# The Fermi velocity of crystals of space group P-6m2 that contain nitrogen: a screening for a specified value

From a set of 10 crystals of space group P-6m2 that contain nitrogen, a crystal with a Fermi velocity of 2.477 ×10⁵ m/s, within 0.100 ×10⁵ m/s, is to be found. For this, LDA calculations in SIESTA are carried out on one candidate after another. The geometries were not optimized with the present method. They had been relaxed with PBEsol in advance.

For all candidates, the mean atomic mass is available beforehand, as listed below.

```
candidate  mean atomic mass (u)
ZrMoN2                     53.8
ZrHfN2                     74.4
HfVN2                      64.4
ZrWN2                      75.8
TiWN2                      64.9
VMoN2                      43.7
NbVN2                      43.0
HfNbN2                     74.9
HfCrN2                     64.6
HfTaN2                     96.9
```

Among crystals of space group P-6m2 that contain nitrogen, earlier results indicate that a higher mean atomic mass mostly goes with a higher Fermi velocity. The search uses this as a guide.

1. For HfNbN2, the first candidate, the result is 4.755 ×10⁵ m/s.
2. This is above the target, so a crystal with a lower mean atomic mass is taken next. The choice is VMoN2, whose mean atomic mass is 43.7 u, and it gives 3.845 ×10⁵ m/s.
3. As the value is too high, a candidate with a lower mean atomic mass is selected, namely NbVN2, with 43.0 u. Its result is 2.487 ×10⁵ m/s.

With this result inside the tolerance, the search identifies this crystal as the one sought.